At which share of In replaced by Al does the Debye temperature of InP (zinc blende) reach 368.4 K, within 10.0 K? This is determined by calculations with PBEsol in SIESTA 5.4.2. No settings other than 0, 25, 50, 75 and 100 % can be run.

The search begins at 100 %, which gives 533.7 K.

With the first value too high and the first setting already at the edge of the range, all remaining candidates lie on one side. The run at 50 % followed, giving 374.8 K. The value is within the tolerance, and the search was stopped here, after two runs.